## Search among crystals of three elements for a crystal with the wanted volume per atom

Which of these 11 crystals of three elements comes to a volume per atom of 12.07 Å³ within 0.30 Å³? Candidates are taken one at a time, with PBEsol calculations in the unnamed plane-wave code. Each candidate's mean atomic mass is already on hand and is given in the table below.

```
candidate  structure  mean atomic mass (u)
TiWSi4          F222                  57.3
Ta2Al3Cu        R-3m                  84.4
LaNi2Si2      I4/mmm                  62.5
SnPBr             Cm                  76.5
CoMoSi4         Cmmm                  44.5
LiCuO2          R-3m                  25.6
Hf4CN3        I4/mmm                  96.0
CaRuO3          Imma                  37.8
LuAlB4          Cmmm                  40.9
Ti2ZnSn         Pmmm                  70.0
ZrAu7Pt         Imm2                 185.0
```

As a guide: in earlier results for crystals of three elements, a higher mean atomic mass usually came with a larger volume per atom. The first candidate is LuAlB4, and its volume per atom comes out as 9.62 Å³. Too low. Moving to a higher mean atomic mass, we try LaNi2Si2 (62.5 u), which gives 15.87 Å³. The last two results, joined by a straight line, point to a mean atomic mass of about 49.4 u. Running CoMoSi4 (44.5 u), the nearest remaining, gives 12.69 Å³. Search closed without a match. On the results so far and the rule guiding the search, the crystal sought should have a mean atomic mass between 40.9 u and 44.5 u, but none of the untried candidates falls in that range. The nearest result was that of CoMoSi4, at 12.69 Å³.